**Reaching a chosen mean nearest-neighbour distance in CoNi2Pd (C2/m) by adjusting strain along [100] under uniaxial stress**

The question here concerns CoNi2Pd (C2/m): what strain along [100] under uniaxial stress brings its mean nearest-neighbour distance to 2.5199 Å, give or take 0.0005 Å? Calculations with PBE, carried out in the unnamed plane-wave code, provide the answer. For this question we are restricted to runs at -1, 0, +1 and +2 %.

The search opens with a run at 0 %, and the result is 2.5153 Å. The result up to this point is too low. It is known that stretching a crystal usually moves its atoms apart, so the setting has to be shifted accordingly, and with +2 % the calculation gives 2.5210 Å. Because the target falls between the values found at 0 % and +2 %, we next try +1 %, which gives 2.5197 Å. The result is close enough to the target value of 2.5199 Å to fall within the tolerance, and the search is complete after three runs.